Locating the biaxial strain in the (001) plane that gives MgSiO3 (C2/c) a chosen density

The aim is to find the biaxial strain in the (001) plane at which the density of MgSiO3 (C2/c) reaches 2.92 g/cm³, to within 0.01 g/cm³. Calculations with PET-OMat-S in UPET 0.3.1 are used for this. Calculations are restricted to -0.75, 0, +0.75 and +1.5 %, with no values in between.

At 0 %, the first result is 2.98 g/cm³.

Current value: too high. As stretching a crystal usually lowers its density, the search turns to +1.5 %, which returns 2.92 g/cm³.

That meets the target of 2.92 g/cm³ within the tolerance, and the search stops after two runs.